### Candidates among crystals that contain tantalum for a chosen mean nearest-neighbour distance

The aim is to find which of 13 crystals that contain tantalum has a mean nearest-neighbour distance of 2.020 Å, to within 0.020 Å. The mean nearest-neighbour distance is calculated for one candidate at a time with PBE in SIESTA 5.4.2.

The mean atomic mass of each candidate is already known and is listed below.

| candidate | structure | mean atomic mass (u) |
|---|---|---|
| TaNbW2 | Pmmm | 160 |
| TiTa5N3 | Cm | 111 |
| TaVSe5 | Cmmm | 90 |
| Ti2Ta3C5 | C2/m | 70 |
| Ba2YTaO6 | Fm-3m | 64 |
| TaV | CsCl type | 116 |
| ZrTaCN | R3m | 75 |
| Ta3Si5Ge | Cm | 84 |
| Ta2Nb2AsP3 | Cm | 89 |
| TiTaCN | P4/mmm | 64 |
| Sr2CaTa3O9 | Cmmm | 60 |
| TaW2Mo | Ama2 | 161 |
| TaNb2WO8 | P-1 | 57 |

Candidates are picked using a trend seen in earlier results for crystals that contain tantalum, where a higher mean atomic mass mostly goes with a larger mean nearest-neighbour distance.

1. TaNbW2 is tried first and gives 2.803 Å.
2. Since this lies above the target, the next candidate is TaNb2WO8, with a lower mean atomic mass of 57 u. It gives 2.019 Å.

This is the crystal being sought, so the search ends here.